Using SevenNet-l3i5 in SevenNet 0.13.0, we calculate the density of 15 crystals of three elements one at a time until one reaches 7.26 g/cm³, within 0.20 g/cm³.

For every candidate, the mean atomic mass is known in advance and is given in the following table.

```
candidate  structure  mean atomic mass (u)
Mg3SeO2        P-3m1                  30.6
Cu2PdPt         C2/m                 107.1
Mg2AgAu       P4/mmm                  88.4
Cu5AuSn6        C2/m                 102.2
CaNi2Ge2      I4/mmm                  60.5
MgScAg2      Heusler                  71.3
InCuO2      P6_3/mmc                  52.6
CaPbH4        Pmn2_1                  41.9
GaInSe3         R-3c                  84.3
La3LuO6         P3m1                  68.8
K4ZnP2          R-3m                  40.5
Zr4CN3          Cmmm                  52.4
Ru2SiGe      Heusler                  75.7
Al10CuPt4     I4/mmm                  74.2
Fe2RuSn        F-43m                  82.9
```

Among crystals of three elements, a higher mean atomic mass has mostly gone together with a higher density in earlier results, and the search makes use of this.

For Mg2AgAu, the first candidate, the calculated density is 8.03 g/cm³. This is too high, so a crystal with a lower mean atomic mass is chosen next: Fe2RuSn, with a mean atomic mass of 82.9 u. It gives 9.43 g/cm³. The result for Fe2RuSn moved away from the target, against the rule of thumb, so the mean atomic mass is evidently not all that matters. The search continues. Being above the target, this result leads us to CaNi2Ge2, which has a lower mean atomic mass of 60.5 u. The calculation returns 5.99 g/cm³. A linear estimate from the last two results suggests a mean atomic mass near 68.8 u. The closest remaining candidate is La3LuO6, with 68.8 u, which yields 7.30 g/cm³. The search thus ends with this crystal, which matches the target of 7.26 g/cm³ within the tolerance. In total it took four runs.